From 12 point defects in crystals that contain phosphorus, a crystal with a change in volume per atom of -4.720 %, within 0.200 %, is to be found. Candidates are calculated singly with PBE in the unnamed code. Values of distance to the site's neighbours already calculated for the candidates are collected in the following table.

```
candidate	crystal structure	defect	mean distance to neighbours (Å)
Fe4AsP	P4mm	25% Zn	2.48
AlGa2P3	Imm2	Te-doped, cell of 30 atoms	2.70
Al6GaAs2P5	R3m	Si-doped, cell of 42 atoms	2.44
AlGa4P5	Imm2	10% C	2.04
Ga4As3P	R3m	Ge-doped, −0.5% biaxial strain in the (0001) plane, cell of 32 atoms	2.47
AlGa2In3P6	Cm	N-doped, cell of 36 atoms	2.20
Sn4As3P	Pm-3m	Al-doped, cell of 32 atoms	2.72
Ga5In2As2P5	R3m	Ge-doped, cell of 42 atoms	2.46
TaNb3AsP3	Cm	Ge-doped, cell of 24 atoms	2.61
GdPd2P2	I4/mmm	Li-doped, cell of 25 atoms	2.46
MnP4	P-1	Pb-doped, cell of 30 atoms	2.51
Al2Ga2AsPN2	P2	Si-doped, cell of 32 atoms	2.40
```

For point defects in crystals that contain phosphorus, earlier calculations indicate that the change in volume per atom is mostly larger where the distance to the site's neighbours is larger. Candidates are selected with this in mind. Si-doped Al6GaAs2P5 is calculated first, giving 0.049 %. Too high. A smaller distance to the site's neighbours is chosen next, that of AlGa4P5 with 10% C (2.04 Å), which yields -4.815 %. With two runs made in total, this crystal is identified as the one sought.